### Finding a crystal with a chosen net spin moment per atom among crystals that contain lead

Our task is to find, among 10 crystals that contain lead, a crystal with a net spin moment per atom of 4.13 μB, within 0.10 μB. Each candidate gets its own PBE+U calculation in VASP 6.6.1. From earlier calculations we already have the volume per atom of each candidate, and we put them in a table.

```
candidate,structure,volume per atom (Å³)
Gd5SnPb3,P6_3/mcm,29.54
Rb2Ni3PbF12,R-3m,16.84
CrFePbO5,C2/m,16.87
Ca2Fe2PbO7,Cmc2_1,12.48
FeGe2Pb2O7,P-42_1m,16.28
GdCo2Pb9,P6/mmm,28.51
Gd5Pb3C,P-6c2,27.31
CrTlPbF6,P-31c,17.53
VPdPb3O6,R-3c,14.92
Eu2Ir3Pb5,Cmc2_1,24.69
```

We lean on a trend from earlier results. In crystals that contain lead, the ones with a larger volume per atom mostly show a larger net spin moment per atom, and that tells us where to look.

The first candidate is CrTlPbF6, which gives 0.33 μB. Since we're below the target, we try Gd5SnPb3, with its larger volume per atom of 29.54 Å³. It gives 4.17 μB. This crystal fits 4.13 μB, and the search ends here after two runs.